# Identifying a crystal of specified effective hole mass among crystals of three elements

This search examines 15 crystals of three elements for an effective hole mass of 1.508 mₑ, with a tolerance of 0.050 mₑ. Each candidate is calculated individually with revPBE, using SIESTA. The crystal structures used in these calculations had previously been relaxed with PBEsol. Values of the band gap from earlier calculations are listed below for all candidates.

```json
[
  {"candidate": "Zr3TiO8 (Pmm2)", "band gap (eV)": 2.700},
  {"candidate": "Hf3Si3N8 (R3)", "band gap (eV)": 2.830},
  {"candidate": "Mg4CdS5 (R3m)", "band gap (eV)": 2.647},
  {"candidate": "Sc3In2N5 (I4/mmm)", "band gap (eV)": 0.511},
  {"candidate": "MgTa2O6 (P4_2/mnm)", "band gap (eV)": 2.894},
  {"candidate": "Zr3Si3N8 (R3)", "band gap (eV)": 2.485},
  {"candidate": "Ge3Sn3N8 (R-3m)", "band gap (eV)": 0.580},
  {"candidate": "NaCaI3 (Pnma)", "band gap (eV)": 3.678},
  {"candidate": "Si5GeN8 (Pm)", "band gap (eV)": 4.098},
  {"candidate": "Ga6AsP5 (P-4m2)", "band gap (eV)": 1.592},
  {"candidate": "RbCaI3 (Pnma)", "band gap (eV)": 3.658},
  {"candidate": "ZrHf3S8 (Pmm2)", "band gap (eV)": 0.722},
  {"candidate": "Pt4Se3S5 (Cm)", "band gap (eV)": 0.962},
  {"candidate": "ZnGeN2 (Pna2_1)", "band gap (eV)": 1.988},
  {"candidate": "Si6GeC7 (R3m)", "band gap (eV)": 1.548}
]
```

Among crystals of three elements, a larger band gap has in earlier results mostly gone with a larger effective hole mass, and the selection is guided accordingly. Pt4Se3S5 is calculated first. Its effective hole mass is 0.821 mₑ. This is too low, so a crystal with a larger band gap is taken next. The choice is Zr3Si3N8, with a band gap of 2.485 eV, and it gives 1.475 mₑ. This result matches the target within the tolerance, so the crystal is the one being looked for. The search required two runs.